Which of 9 crystals that contain tantalum has a density of 8.35 g/cm³, within 0.20 g/cm³? To answer this, candidates are calculated one after another using r2SCAN in VASP 6.6.1.

The mean atomic mass is already known for every candidate and is listed below.

```
candidate         mean atomic mass (u)
TaNb3P4 (C2)                      72.9
TiTaNbN3 (P3m1)                   60.6
Ta2GeC (R-3m)                    111.6
HfTa2NbV2C4 (Pm)                  78.3
TiTaNbN3 (Amm2)                   60.6
Li7TaAs4 (C2/c)                   44.1
Ti3TaSi3Ge (Pm)                   60.2
Ta3Si4Ge2 (Fmm2)                  88.9
TiTa3Si8 (C222)                   67.9
```

Earlier results for crystals that contain tantalum show that those with a higher mean atomic mass mostly have a higher density, and this guides the choice of candidates.

1. Ti3TaSi3Ge is taken first, and its density is 6.61 g/cm³.
2. With the value below the target, a candidate with a higher mean atomic mass is needed, and TaNb3P4 (72.9 u) gives 7.63 g/cm³.
3. Drawing a straight line through the two latest results gives a mean atomic mass of about 81.9 u. HfTa2NbV2C4, with 78.3 u, is the nearest of those remaining and gives 10.64 g/cm³.

The search ends without a match. Judging by the results so far and the rule used to guide the search, the sought crystal should have a mean atomic mass between 72.9 u and 78.3 u, yet none of the untried candidates falls within that range. The closest result was that of TaNb3P4, at 7.63 g/cm³.